Adjusting the biaxial strain in the (0001) plane to bring BaSr2MgGe2O8 (P-3m1) to a target volume per atom

Search for the biaxial strain in the (0001) plane that brings the volume per atom of BaSr2MgGe2O8 (P-3m1) to 13.7 Å³, within 0.1 Å³, using SevenNet-l3i5 calculations in SevenNet. Only -4.5, -3, -1.5 and 0 % can be run, and nothing else is available.

Run 1, at 0 %, gives 14.4 Å³. The result is too high, and stretching a crystal usually gives it more volume. Moved to -3 % accordingly, which gives 13.7 Å³. This is close enough to 13.7 Å³, so the search ends here, after two runs.